For HfTi3O8 (Immm), the biaxial strain in the (001) plane giving a minimum direct gap of 2.32 eV, with a tolerance of 0.01 eV, was searched for. The calculations were carried out at the r2SCAN level using VASP 6.6.1. Calculations can be performed only at the following settings: 0, +1.2, +2.4 and +3.6 %.

Initially, 0 % was used, and 2.51 eV was obtained. A value above the target was obtained in the first run, which used a setting at one end of the range. The search is therefore continued on the one remaining side, with +1.2 %. The result is 2.45 eV. The last two results, joined by a straight line, place the target at about +3.8 %. At +3.6 %, the nearest setting available, 2.31 eV was obtained. The tolerance is met, and the search is concluded with three runs in total.